## Selecting a crystal by net spin moment per atom among films that contain iron

Question: which of the 17 films that contain iron has a net spin moment per atom of 1.55 μB, within 0.07 μB? The net spin moment per atom is calculated with PBE in GPAW 26.7.0, one candidate at a time. For each candidate, the density of states near the Fermi level is already available from earlier calculations:

```
candidate       crystal structure                     film  DOS within 0.2 eV of the Fermi level (states/eV per atom)
Fe3CoB2(110)                 Fmm2                    5.4 Å                                                       0.81
Fe2CoNi(110)               P4/mmm                    5.4 Å                                                       1.13
Fe2CoNiB2(110)               Fmm2                    5.4 Å                                                       0.77
FeGe(10-10)                P6/mmm                   15.7 Å                                                       0.78
MnFeSe2(11-20)              P-3m1                    5.7 Å                                                       0.87
FeCu3(110)                 P4/mmm                    7.2 Å                                                       0.61
Fe2Co(110)                   Cmme                    5.8 Å                                                       1.00
MnFeGe2(001)                 P2_1                    4.7 Å                                                       0.64
FeNi(11-20)                  R-3m                    6.3 Å                                                       1.07
MnFe6(100)                   C2/m                   13.3 Å                                                       1.05
Fe3Pd(010)                   Cmmm                    6.3 Å                                                       0.93
Fe3Co(010)                   Cmmm                    8.1 Å                                                       0.88
Fe2Ni2Pt(001)                   –  13 Å, Pt at the surface                                                       0.93
GaFe3(111)             Cu3Au type                    6.3 Å                                                       1.10
Fe2Ni(0001)                 P-3m1                    9.8 Å                                                       1.15
Mn2Fe5(001)                     –  10 Å, Mn at the surface                                                       1.05
FePd(11-20)                  R-3m                    8.1 Å                                                       0.88
```

Trend for films that contain iron from earlier results: higher density of states near the Fermi level, mostly larger net spin moment per atom. The candidates are chosen accordingly.

The first candidate is FePd(11-20). Its net spin moment per atom: 1.67 μB. Too high, so a crystal with a lower density of states near the Fermi level is next: MnFeSe2(11-20), with density of states near the Fermi level 0.87 states/eV per atom. It gives 1.59 μB. The target is 1.55 μB, and this crystal meets it. Total: two runs.